Out of 10 crystals of space group P6/mmm that contain boron, the search looks for one with a maximum zone-centre phonon frequency without LO shift of 860 cm⁻¹ ± 10 cm⁻¹. Each candidate is calculated in turn with MACE-MPA-0 in MACE 0.3.16. Earlier calculations give the following values of mean nearest-neighbour distance for the candidates.

```
candidate  mean nearest-neighbour distance (Å)
TaB2                                    2.0085
CrB2                                    1.9010
TiB2                                    1.9602
NbB2                                    2.0250
MgB2                                    2.0031
TaMn2B6                                 1.9154
TaW2B6                                  1.9764
VB2                                     1.9121
YB2                                     2.1586
CeYIr6B4                                2.3476
```

The search draws on a tendency seen in earlier results for crystals of space group P6/mmm that contain boron, where those with a larger mean nearest-neighbour distance mostly have a lower maximum zone-centre phonon frequency without LO shift.

CrB2 is taken first. Its maximum zone-centre phonon frequency without LO shift comes out as 917 cm⁻¹.

As the result exceeds the target, the next candidate should have a larger mean nearest-neighbour distance. TiB2, with 1.9602 Å, yields 860 cm⁻¹.

The search therefore ends with this crystal, having required two runs in total.